# Tuning the in-plane stress of WMo (Cmmm) by changing the biaxial strain in the (001) plane

Our goal was an in-plane stress of 3.85 GPa, within 1.00 GPa, for WMo (Cmmm). The question was which biaxial strain in the (001) plane gave this, and we found out by calculation with PBEsol in VASP 6.6.1. We could only run calculations at -2, -1, +1 and +2 %, so we limited the search to these settings.

The first run, at −2 %, gave −10.79 GPa.

At this point the value was too low. We knew that more stretching needs more tensile stress, so we chose +1 % as the next setting, on the side that this pointed to. It gave 4.53 GPa.

Since this was close enough to the target of 3.85 GPa, no further runs were needed.